## Finding the pressure that gives Ge9Sn (Imm2) a target mean nearest-neighbour distance

At which pressure does the mean nearest-neighbour distance of Ge9Sn (Imm2) come to 2.4166 Å, within 0.0040 Å? We answer this with PET-OMAD-S calculations in UPET. Runs are available at 0, 2, 4 and 6 GPa and at no other setting.

The search begins at 0 GPa, which gives 2.4727 Å. It is known that pressure usually brings the atoms closer together. As the present result is too high, the search continues with 4 GPa and finds 2.4255 Å.

The change points the right way but falls short. We go on to 6 GPa and obtain 2.4064 Å. The search ends without a suitable setting. The target of 2.4166 Å lies between the results for 4 GPa and 6 GPa, which are neighbours, but neither falls within the tolerance. The closest is 4 GPa, with 2.4255 Å, and a straight line between the two results reaches the target at about 4.9 GPa.